At which pressure does the volume per atom of AlN (wurtzite) reach 10.488 Å³, within 0.040 Å³? Answered by AM05 calculations in SIESTA 5.4.2. The settings are limited to 0, 5, 10, 15 and 20 GPa.

At 20 GPa the result is 9.654 Å³. Pressure lowers the volume per atom. With the value too low, this points to 15 GPa, which gives 9.839 Å³. The last two points, joined by a straight line, give about -2.5 GPa. Closest available is 0 GPa, giving 10.514 Å³. That meets the target of 10.488 Å³ within tolerance after three runs. Search complete.